At which thickness of a film with (001) faces does the band gap of LiGaO2 (I4_1/amd) reach 0.860 eV within 0.030 eV? Determined by calculations with PBEsol in VASP. Only the settings 4.3, 6.4, 8.5 and 10.7 Å are available for runs.

At 6.4 Å the value is 1.267 eV.

Too high, direction unknown from one run. Second run at 4.3 Å gives 0.868 eV.

The search is complete after two runs, as this result lies within tolerance.